## HfTi3O8 (Cmmm): matching a target uniaxial stress by varying the strain along [010] under uniaxial stress

We searched for the strain along [010] under uniaxial stress that gave HfTi3O8 (Cmmm) a uniaxial stress of 6.0 GPa, within 0.6 GPa. The calculations used PBEsol in VASP. The available settings were -1.5, -0.75, +0.75 and +1.5 %. No others could be used.

The first run was at -1.5 %. It gave -6.4 GPa. So far the result was too low. It is known that more stretching needs more tensile stress. That pointed to +0.75 % as the next setting. The run gave 3.2 GPa. A straight line through the last two runs reached the target at about +1.41 %. The nearest available setting was +1.5 %. It gave 6.1 GPa. That met the tolerance. The search was over after three runs.